Which of 9 single layers that contain iodine has an electron affinity of 5.55 eV, within 0.05 eV? The electron affinity is calculated for one candidate at a time, with LDA in GPAW. All structures come from an earlier relaxation with rev-vdW-DF2.

The band gap of every candidate is known from earlier calculations. Here they are.

```
candidate,band gap (eV)
LiAgReI6,0.2
TiMnI6,0.3
Ge2IN,0.8
TlAuI4,0.6
BiIO,1.4
Na2ReI6,0.6
PbI2,2.5
MnI2,0.8
Sn2SbS2I3,1.1
```

The choice is guided by earlier results. In single layers that contain iodine, a larger band gap mostly comes with a smaller electron affinity. The first candidate is PbI2. Its electron affinity comes out at 3.81 eV. That is too low. So a crystal with a smaller band gap comes next: Na2ReI6, whose band gap is 0.6 eV. It gives 5.50 eV. The result matches 5.55 eV within the tolerance. The search among the crystals stops here.